Calculations with LDA in CP2K were used to find the biaxial strain in the (001) plane that brought the minimum direct gap of PbTe (rock salt) to 0.510 eV, within 0.008 eV. Runs were possible only at -2, -1, 0, +1 and +2 %.

Run 1 was made at 0 % and gave 0.556 eV. Too high. With only one point the direction was not known, so a second run followed at +2 %, giving 0.603 eV. The last two results, joined by a straight line, put the target near -2.0 %. The next run was at -2 %, the closest available, and gave 0.440 eV. The target lay between the results at -2 % and 0 %, so the next run was at -1 %, between them. It gave 0.509 eV. The search ended here, since the result was inside the tolerance. Total: four runs.